## Status of the search among crystals of space group I-42m for a wanted band gap

Among 10 crystals of space group I-42m, I am looking for one with a band gap of 1.321 eV, within 0.100 eV. I calculate the band gap one candidate at a time with HSE06@PBE in GPAW 26.7.0. Before these calculations, the structures had been relaxed with PBE.

The candidates are listed below with their known values of mean atomic mass.

```
candidate  mean atomic mass (u)
NaLaZr2O6                 44.03
YAl2BiO6                  44.78
K3NbO8                    28.18
Li3SbTe4                  81.62
Rb3NbS4                   59.69
LuYGa2O6                  49.93
ZnBe3O4                   19.55
BaSn2PbO6                 67.79
KLi2PS4                   26.52
LaAl2BiO6                 49.78
```

I used a trend from earlier results for crystals of space group I-42m. Those with a higher mean atomic mass mostly have a smaller band gap.

First I calculated LaAl2BiO6, and the band gap is 3.860 eV.

The value is above the target. I therefore chose Li3SbTe4, with its higher mean atomic mass of 81.62 u, and got 1.307 eV.

This crystal meets the target of 1.321 eV, and I stopped the search here.